### Which of the crystals that contain phosphorus has the wanted minimum direct gap?

I have 12 crystals that contain phosphorus to choose from and want one with a minimum direct gap of 1.862 eV, within 0.060 eV. The minimum direct gap is calculated with G0W0@PBE in VASP, candidate by candidate. The geometries were fixed in advance by a relaxation with PBEsol, and these calculations used them as they were.

The table below gives the mean atomic mass of each candidate, which is known in advance.

```
candidate         mean atomic mass (u)
Ga2BP3 (P3m1)                     40.5
AlGa3AsP3 (R3m)                   50.5
LiBeP (P4/nmm)                    15.6
AlTlAsP (P3m1)                    84.3
CaCd2P2 (P-3m1)                   65.4
LiPN2 (I-42d)                     16.5
AlB2P3 (Imm2)                     23.6
Al2AsP (R3m)                      40.0
TiCdAsP (R3m)                     66.5
Al2InAs2P (P3m1)                  58.3
B3P2N (Imm2)                      18.1
GaIn3P4 (Pmm2)                    67.3
```

Within crystals that contain phosphorus, the earlier data show that a higher mean atomic mass usually means a smaller minimum direct gap. This guides which crystal I look at next.

My first calculation is for Ga2BP3, and it gives 1.650 eV. Too low, so the next candidate should have a lower mean atomic mass. I pick AlB2P3, with 23.6 u, which gives 1.409 eV. I expected AlB2P3 to come closer, but its result moved away from the target. The mean atomic mass is clearly not all that counts, so I continue. Since the value is too low, I choose a crystal with a lower mean atomic mass, namely LiPN2 at 16.5 u. Its result is 6.192 eV. A straight line through the last two results puts the target at a mean atomic mass of about 22.9 u. Of the crystals left, B3P2N comes nearest, with 18.1 u, and it gives 1.896 eV. That matches the target of 1.862 eV, and I stop after four runs.